**Finding the biaxial strain in the (001) plane that gives HfTi3O8 (C2/m) a chosen band gap**

The target is a band gap of 1.85 eV for HfTi3O8 (C2/m), with a tolerance of 0.01 eV. We vary the biaxial strain in the (001) plane and calculate each setting with PBEsol in CP2K. We can run the calculation at 0, +1.2, +2.4 and +3.6 %, and at no other setting.

Our starting point is 0 %, which gives 1.89 eV. Because the first run already sat at the end of the range and came out too high, every remaining setting lies on one side of it. We therefore continued with +2.4 % and obtained 1.81 eV. A linear estimate from the last two runs puts the target near +1.2 %. We run at +1.2 %, the closest setting available, and get 1.84 eV. The result lies within the tolerance, which completes the search after three runs.